**Screening of crystals of space group Pmn2_1 that contain oxygen for density**

Among 13 crystals of space group Pmn2_1 that contain oxygen, a crystal with a density of 4.143 g/cm³ within 0.100 g/cm³ is sought. The density is obtained for one candidate after another from PBE calculations in CP2K 2026.2.

For all candidates, the mean atomic mass is available in advance, as given in the following table.

| candidate | mean atomic mass (u) |
|---|---|
| CaSO4 | 22.7 |
| TaNbO4 | 56.3 |
| TaSeO | 92.0 |
| HfTiO4 | 48.4 |
| TaVO5 | 44.6 |
| TaNbO5 | 50.6 |
| ScTaO4 | 48.3 |
| YNbO4 | 41.0 |
| TiWO5 | 44.5 |
| BaSrZr2O6 | 50.3 |
| LaNbO4 | 49.3 |
| ScNbO4 | 33.6 |
| WSnO5 | 54.6 |

Among crystals of space group Pmn2_1 that contain oxygen, a higher mean atomic mass has in earlier results mostly gone with a higher density. The choice of candidates is guided accordingly.

The first candidate is HfTiO4, whose density comes out as 4.257 g/cm³. To lower the result, the next crystal has a lower mean atomic mass: ScTaO4, at 48.3 u. Its calculation gives 4.085 g/cm³. The crystal sought has thus been found after two runs.